To find a crystal among 15 crystals of two elements with a minimum optical phonon frequency of 204.68 cm⁻¹ (within 10.00 cm⁻¹), I calculated candidates one at a time using r2SCAN+D3(BJ)-ATM in the unnamed code.

Each candidate's mean atomic mass is already available and listed here.

```
candidate,structure,mean atomic mass (u)
LiO,P6_3/mmc,11.5
K2S3,Cmc2_1,34.9
BaO2,I4/mmm,56.4
HgO,P3_221,108.3
GeO2,rutile,34.9
SnS2,CdI2 type,60.9
SrF2,fluorite,41.9
HfSe2,P2_1/c,112.1
CO2,I-42d,14.7
InAs,wurtzite,94.9
Li2O,antifluorite,10.0
HfS2,CdI2 type,80.9
AlN,wurtzite,20.5
InSe,P6_3/mmc,96.9
AlCl3,C2/m,33.3
```

Among crystals of two elements, a higher mean atomic mass mostly goes with a lower minimum optical phonon frequency, at least in earlier results. That is a useful guide here.

Starting with HfSe2, the result is 54.43 cm⁻¹.

To bring the value up, HfS2 is next, as its mean atomic mass is lower (80.9 u). The result is 157.41 cm⁻¹.

The last two results, joined by a straight line, reach the target at a mean atomic mass of about 66.6 u. So next is SnS2, with 60.9 u, giving 208.62 cm⁻¹.

Done: SnS2 gives 208.62 cm⁻¹, close enough to 204.68 cm⁻¹, after three runs.